For Ba3HfSn2O9 (P4/mmm), the strain along [110] under uniaxial stress giving a band gap of 3.214 eV, with a tolerance of 0.005 eV, was searched for. The calculations were carried out at the HSE06@PBE level using GPAW. Structural relaxation had been performed with PBEsol before the calculations reported here. The accessible settings are restricted to -1, -0.5, 0, +0.5 and +1 %, and no runs are possible at any other value.

The starting point was 0 %, for which 3.266 eV was found.

The first value lies above the target. To establish which way to proceed, a second run was carried out at +1 %. The result was 3.213 eV.

This lies within the tolerance, and the search is ended.